Tuning the minimum direct gap of HfO2 (fluorite) through the pressure

This search seeks the pressure for which the minimum direct gap of HfO2 (fluorite) equals 5.640 eV within 0.008 eV. All runs are G0W0@LDA calculations in ABINIT. Before these calculations, the structures were relaxed with PBE. Only the settings 0, 4, 8 and 12 GPa are available for calculation.

Run 1 is at 0 GPa and gives 5.531 eV. At the starting setting, which lies at one end of the range, the value came out too low. All remaining candidates lie on one side of this setting. Of these, 4 GPa was run next. Its result is 5.585 eV. A straight line through the last two runs reaches the target at about 8.1 GPa. The nearest available setting is 8 GPa, which gives 5.637 eV. The target is met within the tolerance. The search ends with this run.